My goal was a volume per atom of 15.412 Å³ for SiO2 (C222_1), within 0.020 Å³, by adjusting the strain along [010] under uniaxial stress. I did the calculations in the unnamed plane-wave code at the PBEsol level. I can't choose the setting freely. The runs can be done at 0, +1.5, +3 and +4.5 % and at no other values.

My first run, at 0 %, gave 15.292 Å³.

The value so far was too low. Since stretching a crystal usually gives it more volume, I knew which side to go to, and the next run at +1.5 % gave 15.420 Å³.

Close enough to the target, so I stopped here.